## The share of Ta replaced by Nb at which Ta2O5 (Pbam) reaches a set band gap

At which share of Ta replaced by Nb does the band gap of Ta2O5 (Pbam) come to 2.674 eV, within 0.020 eV? The search answers this with LDA calculations in VASP. Calculations are available only at 0, 25, 50, 75 and 100 %.

The first run is at 0 %. It gives 2.982 eV. The first run used an extreme setting. Its value was too high. Only settings on one side remain. The next run uses 50 %. It gives 2.713 eV. The direction is right, the step too short. The next setting is 75 %. It yields 2.614 eV. The search ends without a match. The results for the adjacent settings 50 % and 75 % bracket the target of 2.674 eV. Both miss the tolerance. The nearer result is 2.713 eV, from 50 %. A straight line between them crosses the target at about 60 %.